A search among crystals that contain carbon for a given mean nearest-neighbour distance

Calculations with HSE06+D3 in VASP 6.6.1 are made one candidate at a time to find which of 14 crystals that contain carbon has a mean nearest-neighbour distance of 1.143 Å, within 0.010 Å.

Each candidate is listed below with its mean atomic mass, which is already known.

| candidate | mean atomic mass (u) |
|---|---|
| PH2C8OF3 (P-1) | 13.47 |
| CO2 (R-3c) | 14.67 |
| H4SeCN2 (P2_1/c) | 15.38 |
| PH2C8SF3 (P-1) | 14.54 |
| HgH14C14N2Cl2O (P-1) | 14.64 |
| H2C5S2N2 (P2_1/c) | 14.02 |
| H4CSN2 (Pmc2_1) | 9.51 |
| Te2C (Pa-3) | 89.07 |
| CuCN (R3m) | 29.85 |
| Au2C2SN2O (Pm) | 61.75 |
| AgC2N3 (Cmcm) | 28.99 |
| H2C9S2I2N2 (P-1) | 26.83 |
| TeH5C9ClO (P-1) | 17.19 |
| CuAgC4N6 (C2/m) | 25.29 |

Among crystals that contain carbon, those with a higher mean atomic mass have mostly had a larger mean nearest-neighbour distance in earlier results, and the search uses this as a guide.

Candidate 1 is H4SeCN2, and the result is 1.160 Å.

The result is too high. The next candidate, PH2C8OF3, has a lower mean atomic mass (13.47 u) and gives 1.304 Å.

Against the rule of thumb, PH2C8OF3 moved the result away from the target. The mean atomic mass is therefore not the only factor, and the search goes on. With the result too high, the search turns to a lower mean atomic mass. H4CSN2, with 9.51 u, gives 1.139 Å.

At 1.139 Å, the result for H4CSN2 meets the target. In total, three runs were made.